Finding a target density among crystals of four elements

Among 12 crystals of four elements, which one has a density of 5.89 g/cm³, within 0.20 g/cm³? I find out with PBE calculations in GPAW, one crystal at a time.

Below is the mean atomic mass of all candidates, known before the search.

```
candidate	structure	mean atomic mass (u)
Cs4SnPb3I12	Pm	139.7
AlGa3Bi2As2	Cm	100.5
Si2GeCO8	P3	22.4
Al3In3Co2Au2	Pm	93.7
TiVSi2Ge2	F222	50.0
Al2InSbAs2	P3m1	73.4
TaWMoAs3	P3m1	114.3
Ga2In2As3P	P3m1	78.1
LiZnFe2As2	P4mm	55.6
Na3AsP2H18	P-3m1	9.3
NiAgAsBr	R3m	80.3
Sr2ScNbO6	P4/mmm	40.9
```

Earlier results for crystals of four elements show that those with a higher mean atomic mass mostly have a higher density. I use this to choose the next candidate.

My first calculation is for LiZnFe2As2, which gives 6.39 g/cm³. Too high. The next candidate should have a lower mean atomic mass, so I pick TiVSi2Ge2 (50.0 u), which gives 5.74 g/cm³. It matches the target of 5.89 g/cm³ within the tolerance, so this is the crystal I was looking for.